Matching a target volume per atom within crystals of four elements

Which of 14 crystals of four elements has a volume per atom of 19.0 Å³, within 0.3 Å³? Volume per atom is calculated one candidate at a time with PBE in the unnamed code.

Known mean atomic mass of the candidates:

| candidate | structure | mean atomic mass (u) |
|---|---|---|
| GaInSbAs | Cm | 95 |
| NiPd2Pt5Si8 | Pm | 92 |
| Ca2ScTaO6 | I4/m | 40 |
| TaAlGe2O6 | P4/mmm | 45 |
| ZrHf4Ta3Si8 | Pmm2 | 98 |
| TaWMo2P4 | Pmm2 | 85 |
| MgZnCd2S4 | Pmmm | 55 |
| CoPdRu2Si2 | P-6m2 | 71 |
| BaSc2HfO6 | P4/mmm | 50 |
| Li2TiCoO4 | P1 | 23 |
| Mn2Bi2Se2O3 | I4/mmm | 82 |
| InAg9AuBi | P3m1 | 124 |
| AlGaAsN | Pmm2 | 46 |
| TaPb2BiO6 | Amm2 | 90 |

Earlier results for crystals of four elements show that those with a higher mean atomic mass mostly have a larger volume per atom. This guides the choice.

1. TaAlGe2O6 first: 11.7 Å³.
2. The result is too low, so TaWMo2P4 follows, its mean atomic mass higher at 85 u. Result 14.9 Å³.
3. The value lies below the target, and a candidate with a higher mean atomic mass is taken: ZrHf4Ta3Si8 (98 u), which gives 17.0 Å³.
4. That is too low, so the next candidate has a higher mean atomic mass: InAg9AuBi, with 124 u. It gives 19.3 Å³.

That meets the target. The search ends with this crystal after four runs.